# Screening point defects in crystals that contain tellurium by their change in volume per atom

Calculations with PET-OMAD-S in UPET are used to identify which of 8 point defects in crystals that contain tellurium reaches a change in volume per atom of -1.78 %, within 0.05 %, by taking the candidates one at a time. From earlier calculations, we know the distance to the site's neighbours of each candidate. The values are collected in the table below.

| candidate | crystal structure | defect | mean distance to neighbours (Å) |
|---|---|---|---|
| Mg2Zn2Hg3Te7 | Cm | 4.76% Sb | 2.68 |
| ZnHgTeS | P3m1 | Ag-doped, cell of 32 atoms | 2.50 |
| Cu2TeSe | P3m1 | 11.1% Cl | 2.58 |
| HgCdTe2 | P-4m2 | Sb-doped, cell of 32 atoms | 2.72 |
| K4TeSe | R-3m | 25% I | 3.64 |
| TeS3 | Im-3m | P-doped, cell of 32 atoms | 2.45 |
| Pb4TeSe3 | Cmmm | Bi-doped, cell of 32 atoms | 3.12 |
| Hg2TeSe | R3m | Al-doped, cell of 28 atoms | 2.58 |

Earlier results for point defects in crystals that contain tellurium show that those with a larger distance to the site's neighbours mostly have a larger change in volume per atom as well. This trend guides the choice of which candidate to try next.

The first candidate is Cu2TeSe with 11.1% Cl, and its change in volume per atom comes out as 0.31 %.

That result is too high, so a crystal with a smaller distance to the site's neighbours comes next: P-doped TeS3, whose distance to the site's neighbours is 2.45 Å. It gives -1.76 %.

This is within the tolerance around the target of -1.78 %, so the crystal sought has been found.